We searched among 10 crystals that contain barium for one with a formation energy of -2.14 eV/atom, within 0.08 eV/atom, calculating the formation energy with r2SCAN+D4 in the unnamed code for one candidate at a time.

For each candidate, the volume per atom obtained in earlier calculations is given in the table below.

| candidate | structure | volume per atom (Å³) |
|---|---|---|
| Ba4Cu2S3O3 | Cm | 21.63 |
| BaLi2Si4 | Ima2 | 23.18 |
| Cs2BaSi4 | Ima2 | 35.06 |
| BaSrO4 | Cmmm | 15.24 |
| Ba2Cu2O3 | C2/m | 20.89 |
| BaSrCu2S2F2 | P4mm | 17.67 |
| BaNa2Si4 | Ima2 | 25.96 |
| Ba2Sr2P2O | I4/mmm | 28.29 |
| K2BaSi4 | Ima2 | 30.23 |
| Ba4Cu2Se3O3 | Cm | 23.43 |

For crystals that contain barium, a larger volume per atom has mostly been found alongside a higher formation energy in earlier results, which informed the order in which candidates were examined.

We began with K2BaSi4, for which the calculation yields -0.22 eV/atom. This is above the target, so we turned to a crystal with a smaller volume per atom, namely BaSrO4 (15.24 Å³), which gives -2.10 eV/atom. With agreement within the tolerance, this crystal is the one sought, found after two runs.